Among 10 crystals that contain fluorine, the one with a minimum direct gap of 1.5 eV is to be found, to within 0.3 eV. The candidates are calculated one at a time in the unnamed code with r2SCAN+rVV10+SOC. For each candidate, the formation energy has been calculated before. The values are as follows.

| candidate | formation energy (eV/atom) |
|---|---|
| CsAsF6 (R-3) | -2.7087 |
| CaSnF6 (Fm-3m) | -3.3321 |
| CaCdPF (P4/nmm) | -1.9606 |
| CaTiF6 (Fm-3m) | -3.9264 |
| CdPbPF (P4/nmm) | -0.8800 |
| CaHfF6 (Fm-3m) | -4.1375 |
| CaSiF6 (Fm-3m) | -3.7876 |
| CaZrF6 (Fm-3m) | -4.1164 |
| TlAsF6 (R-3) | -2.3380 |
| RbAsF6 (R-3) | -2.6974 |

From earlier results it is known that, for crystals that contain fluorine, the minimum direct gap is mostly smaller when the formation energy is higher. This rule, which is limited to crystals that contain fluorine, is followed here.

To begin with, the minimum direct gap of CdPbPF is calculated. It is 1.1 eV.

The result lies below the target. For this reason CaCdPF is taken next, as its formation energy is lower (-1.9606 eV/atom). A value of 1.6 eV is obtained.

This crystal is therefore the one that was looked for, and the search is complete.